Among 16 crystals of space group Pm, one with a Debye temperature of 300.4 K, within 10.0 K, was searched for by calculating candidates one by one with SevenNet-0 in SevenNet.

The volume per atom of each candidate, known from earlier calculations, is listed in the following table.

| candidate | volume per atom (Å³) |
|---|---|
| HfTiNb2O8 | 12.0 |
| CoNi2PtSi4 | 12.8 |
| In8Sb3As2P3 | 30.8 |
| PtPb3Te2Se2 | 30.8 |
| Co3Ni5Si3Ge5 | 12.9 |
| Zr4Pt3RuSi4 | 16.5 |
| CoNi7Si4Ge4 | 12.8 |
| Ga3InSb2As2 | 28.3 |
| CoNiPt2Si4 | 13.6 |
| InBSbAs | 22.9 |
| Si5Ge8Sn6C | 24.6 |
| SiGeSn2O8 | 10.7 |
| Hf2TiSnC2O2 | 14.5 |
| B6Sb2AsP3 | 14.3 |
| Al5CoCuPt2Ir | 13.7 |
| HfCo2Si4Ge | 14.9 |

In earlier results for crystals of space group Pm, those with a larger volume per atom were mostly found to have a lower Debye temperature, and the candidates were selected accordingly.

We began with In8Sb3As2P3, whose Debye temperature comes out as 174.4 K. The result falls short of the target. Moving to a smaller volume per atom, we calculated InBSbAs (22.9 Å³) and obtained 149.1 K. This step, to InBSbAs, went against the rule of thumb, indicating that the volume per atom alone does not decide. The search was continued. With the value below the target, we turned to Hf2TiSnC2O2, whose volume per atom is smaller at 14.5 Å³, giving 279.7 K. Following the linear estimate of about 13.2 Å³ for the volume per atom, the next candidate was Co3Ni5Si3Ge5 (12.9 Å³), which yields 322.8 K. From the last two results, a straight line meets the target at a volume per atom of roughly 13.7 Å³. Among those left, Al5CoCuPt2Ir is nearest with 13.7 Å³, and its result is 177.5 K. Being too low, the value calls for a smaller volume per atom. For CoNiPt2Si4, with 13.6 Å³, the result is 296.6 K. This value for CoNiPt2Si4, 296.6 K, meets the target, completing the search.